The task is to identify which of 12 crystals of space group R-3m has a longitudinal speed of sound of 3.0 km/s, within 0.1 km/s. The longitudinal speed of sound is calculated for one candidate at a time with PET-OMat-S in UPET. The table below lists the volume per atom of each candidate, as known from earlier calculations.

| candidate | volume per atom (Å³) |
|---|---|
| Ta2W4Mo | 16.615 |
| CoPt3Si8 | 15.438 |
| TiNb3Al4Ru8 | 14.692 |
| Ge4SnSe3S2 | 22.582 |
| Y2Sc3N5 | 12.797 |
| LiYTe2 | 28.837 |
| BeSnSe2 | 20.731 |
| Fe2TeSe | 16.468 |
| SnPbTe2 | 34.225 |
| Ga6InN7 | 10.238 |
| Al2Co5Pt | 12.110 |
| ZrFe6Ge4 | 13.553 |

Earlier results for crystals of space group R-3m show that those with a larger volume per atom mostly have a lower longitudinal speed of sound. This guides the choice of the next candidate.

A first calculation, for BeSnSe2, gives 3.8 km/s. Since the result exceeds the target, the next candidate should have a larger volume per atom. This is Ge4SnSe3S2 (22.582 Å³), which gives 4.3 km/s. The value for Ge4SnSe3S2 departs from the target in the direction opposite to that expected. Factors other than the volume per atom are therefore involved. The search is continued. With the result too high, a candidate with a larger volume per atom is selected, namely LiYTe2 at 28.837 Å³. It yields 3.4 km/s. The linear estimate based on the last two results corresponds to a volume per atom of approximately 31.617 Å³. The next candidate is therefore SnPbTe2, with 34.225 Å³, which gives 3.0 km/s. This crystal meets the target of 3.0 km/s within the tolerance and is the one sought.